## Tuning the mean nearest-neighbour distance of Si8GeC7 (Pm) by biaxial strain in the (100) plane

At which biaxial strain in the (100) plane does the mean nearest-neighbour distance of Si8GeC7 (Pm) come to 1.922 Å, within 0.001 Å? Calculations with PBEsol in GPAW are used to answer this. Results can be obtained for -1, 0, +1 and +2 %, and for no setting in between or beyond.

A first run at 0 % yields 1.912 Å. The next run uses +1 % and gives 1.922 Å. It was chosen because the value so far is too low and stretching a crystal usually moves its atoms apart. The result lies close enough to the target of 1.922 Å, so no further run is needed.